Goal: a Young's modulus of 62.62 GPa (tolerance 10.00 GPa) among 12 crystals of three elements. Method: PBEsol in VASP, one candidate per run.

From earlier calculations I already have the volume per atom for every candidate, as shown in the following table.

<table>
<tr><th>candidate</th><th>volume per atom (Å³)</th></tr>
<tr><td>Sc2InN3 (P3m1)</td><td>14.634</td></tr>
<tr><td>La2AlSi (Amm2)</td><td>26.203</td></tr>
<tr><td>NaO3F (P2_13)</td><td>11.965</td></tr>
<tr><td>Fe4Co3Ni (Im-3m)</td><td>10.944</td></tr>
<tr><td>Ga3P2N (P3m1)</td><td>17.092</td></tr>
<tr><td>K2PdAs2 (Cmcm)</td><td>27.527</td></tr>
<tr><td>Ga2InN3 (P-3m1)</td><td>10.457</td></tr>
<tr><td>VMoC2 (P-3m1)</td><td>9.709</td></tr>
<tr><td>Ga2HgS4 (I-4)</td><td>22.197</td></tr>
<tr><td>K4SnS4 (P-43m)</td><td>29.819</td></tr>
<tr><td>CdTiO3 (R-3)</td><td>11.778</td></tr>
<tr><td>Ga4SbAs3 (I-42m)</td><td>24.065</td></tr>
</table>

To choose among the candidates, I rely on earlier results for crystals of three elements, which show that those with a larger volume per atom mostly have a lower Young's modulus.

I began with Ga2InN3, whose Young's modulus I calculated as 301.93 GPa. To bring the value down, I picked Ga4SbAs3, with a larger volume per atom (24.065 Å³), and got 98.17 GPa. A straight line through the last two results puts the target at a volume per atom of about 26.439 Å³. Of the remaining candidates, La2AlSi comes nearest (26.203 Å³), and it gave 61.84 GPa. This is the crystal the search was meant to find, and no further candidates need checking.